The question is which of 11 crystals that contain gallium has a minimum direct gap of 1.727 eV, within 0.100 eV. The minimum direct gap is calculated for one candidate at a time with PBEsol+D3 in GPAW. Before these calculations, the structures had been relaxed with a different method, PBEsol. As a guide, the mean atomic mass of all candidates is listed here.

```
candidate           mean atomic mass (u)
Al2GaInSe6 (Pm)                     71.2
Ga3AlN4 (Pm)                        36.5
Al2GaN3 (P3m1)                      27.6
Ga2AsP (P3m1)                       61.3
AlGaHgSe4 (I-4)                     87.6
GaCuSe2 (I-42d)                     72.8
AlGa2In3As3P3 (Cm)                  69.0
AlGaInN3 (P2_1)                     42.3
KGaSe2 (I-42d)                      66.7
Ga2O3 (R-3c)                        37.5
Ga3InP4 (P-4m2)                     56.0
```

In crystals that contain gallium, the mean atomic mass and minimum direct gap have tended to move in opposite directions in earlier results: a higher mean atomic mass mostly means a smaller minimum direct gap. That guides the search.

For the first calculation I took Ga2AsP. The result is 0.781 eV. The value is below the target. A crystal with a lower mean atomic mass is needed, so I took AlGaInN3 (mean atomic mass of 42.3 u), and it gives 1.710 eV. With this result the crystal counts as a match for 1.727 eV, and no further candidates need to be checked.